## Picking one of the chlorine-doped crystals by its substitution energy

We want to find, among 12 chlorine-doped crystals, one with a substitution energy of 4.60 eV, give or take 0.20 eV. I calculate the substitution energy with SevenNet-l3i5+D3(BJ) in SevenNet for one candidate after the other. We already have the distance to the site's neighbours of each candidate from earlier calculations. I have listed them here:

| candidate | crystal structure | defect | mean distance to neighbours (Å) |
|---|---|---|---|
| Li2CdSnS4 | Pmn2_1 | Cl-doped, cell of 32 atoms | 2.59 |
| ZrSnO4 | P-3m1 | Cl-doped, cell of 24 atoms | 2.62 |
| Ga3InTeSe3 | P3m1 | Cl-doped, cell of 32 atoms | 2.63 |
| SnSiO4 | Cmmm | Cl-doped, cell of 24 atoms | 2.51 |
| Mo2Se3S | P-6m2 | Cl-doped, cell of 36 atoms | 2.51 |
| BN | wurtzite | Cl-doped, cell of 72 atoms | 1.84 |
| ZrHf3Se8 | P-3m1 | Cl-doped, cell of 36 atoms | 2.69 |
| ZnSn3O4 | Pmm2 | Cl-doped, cell of 32 atoms | 2.36 |
| Al4Se3S | P3m1 | Cl-doped, cell of 32 atoms | 2.50 |
| Al2GaF9 | Cmmm | Cl-doped, cell of 24 atoms | 2.16 |
| ZrSnS4 | P-3m1 | Cl-doped, cell of 36 atoms | 2.76 |
| W2Mo2Se3S5 | P3m1 | Cl-doped, cell of 36 atoms | 2.49 |

In earlier results for chlorine-doped crystals, the ones with a larger distance to the site's neighbours were mostly the ones whose substitution energy was lower, and that guided the order of the search. The first candidate was Cl-doped Al2GaF9, with a substitution energy of 3.65 eV. The result lies below the target. The next candidate was Cl-doped BN, with a smaller distance to the site's neighbours of 1.84 Å, and it gave 4.58 eV. With 4.58 eV, Cl-doped BN meets the target of 4.60 eV. In all, this took two runs.